The question is at which pressure the mean nearest-neighbour distance of LaYSc2O6 (R32) reaches 2.1002 Å, within 0.0020 Å. We answer it with PBE calculations in Quantum ESPRESSO 7.5. Only the settings 0, 2, 4 and 8 GPa can be used here, so any value in between has to be judged from these runs.

A first calculation at 4 GPa returns 2.1163 Å.

The current value is too high, and pressure usually brings the atoms closer together. This points to 8 GPa as the next setting. The run gives 2.1013 Å. With 2.1013 Å at 8 GPa, the value is close enough to 2.1002 Å, and the search ends.